For PbTe (rock salt), the biaxial strain in the (111) plane is to be found at which the band gap equals 0.47 eV to within 0.01 eV. The question is answered by calculations with LDA, using VASP. No settings other than 0, +0.8, +1.6 and +2.4 % were considered in the calculations.

A first run is made at 0 %. It gives 0.56 eV. A value that was too high was obtained in the first run, which used one of the two extreme settings. The remaining candidates all lay on one side, and +1.6 % was taken next. The result was 0.37 eV. By a linear estimate from the last two runs, the target lies at about +0.76 %. The run is made at the nearest available setting, +0.8 %, and gives 0.47 eV. The deviation from the target is within the tolerance. The search was therefore closed.

The runs are summarized in the following table in the order in which they were made.

```
strain (%)  band gap (eV)
0                    0.56
1.6                  0.37
0.8                  0.47
```